The task is to find the pressure at which Ni3Ge (Cu3Au type) has a lattice parameter a of 3.4931 Å, to within 0.0020 Å. The lattice parameter a is calculated with PBEsol in GPAW. Keep in mind that the crystal can be computed at 0, 2, 4, 6 and 8 GPa only.

At 4 GPa, the first calculation gives 3.5080 Å. It is known that pressure usually shortens the lattice parameters. Since the value so far is too high, this points the search toward 6 GPa, and that setting gives 3.4984 Å. A straight line through the last two runs reaches the target at about 7.1 GPa. The nearest available setting is 8 GPa, which gives 3.4893 Å. Between the neighbouring settings 6 GPa and 8 GPa the result passes the target of 3.4931 Å, but neither of them lands within the tolerance. Of the two, 8 GPa comes closest, giving 3.4893 Å. Drawing a straight line between the two results, the target would be reached at about 7.2 GPa.